Among 8 crystals that contain oxygen, one with a mean nearest-neighbour distance of 1.6933 Å within 0.0200 Å is sought. The calculations use PBEsol in the unnamed plane-wave code, one candidate at a time.

Known values of mean atomic mass for the candidates are collected below.

| candidate | mean atomic mass (u) |
|---|---|
| ZnFeO2 (P4/mmm) | 38.31 |
| Sc2O3 (Ia-3) | 27.58 |
| BaSrTi2O6 (Cm) | 41.67 |
| GaFeO3 (R32) | 34.71 |
| CaFe2Si4O12 (C2) | 24.01 |
| BaSnP2O8 (C2/m) | 37.16 |
| LaYO3 (C2/m) | 55.16 |
| Sr3Fe2CuO6 (P4/mmm) | 44.51 |

Among crystals that contain oxygen, a higher mean atomic mass has mostly gone with a larger mean nearest-neighbour distance in earlier results, and the choice here follows this. Starting with Sr3Fe2CuO6, the calculation gives 2.0847 Å. Since the result is too high, Sc2O3 is chosen next for its lower mean atomic mass of 27.58 u, and it gives 2.0796 Å. Since the result is above the target, CaFe2Si4O12 is chosen next for its lower mean atomic mass of 24.01 u. Its result is 1.6973 Å. This crystal is the one that was looked for, and the search ends here.